Which strain along [110] under uniaxial stress gives CaTi2PbO6 (P4mm) a mean nearest-neighbour distance of 1.9694 Å? A result within 0.0010 Å counts as a hit. Runs are made with PET-OMAD-S in UPET. The runs are limited to -2.4, -1.2, 0, +1.2 and +2.4 %.

At +1.2 %, the first run gives 1.9926 Å. Our value is too high. It is known that stretching a crystal usually moves its atoms apart. This points to −1.2 % as the next setting. With −1.2 %, the value is 1.9774 Å.

A linear estimate from the last two runs points to about −2.5 %. We take the nearest setting, −2.4 %. The result is 1.9689 Å. The value lies within the tolerance. We stop after three runs.